The mean nearest-neighbour distance of Si4GeC3 (P-43m) should come to 2.0146 Å, within 0.0010 Å. The biaxial strain in the (001) plane that achieves this is sought with rMS-RPBEl in VASP. Runs are possible only at -1.6, -0.8, 0, +0.8 and +1.6 %.

At 0 %, the first result is 2.0035 Å.

So far the result is too low, and stretching a crystal usually moves its atoms apart. That points to +1.6 %, which gives 2.0146 Å. Close enough to 2.0146 Å. The search stops after two runs.